Goal: a band gap of 2.113 eV ± 0.007 eV for SrTa2Bi2O9 (I4/mmm), by varying the biaxial strain in the (001) plane. Calculations: PBEsol, VASP. The available settings are -3, -2, -1 and 0 %, and no others.

First, at 0 %, the result is 2.127 eV.

Since the first run, at an end setting, already gave a value that is too high, only one side is left. Next: −2 %, giving 2.090 eV.

A linear estimate puts the target at about −0.8 %, so −1 % is next and gives 2.126 eV.

Neither −2 % nor −1 %, adjacent settings whose results straddle 2.113 eV, is within the tolerance. The nearer result is that of −1 %, 2.126 eV, and interpolating between the two gives roughly −1.4 %.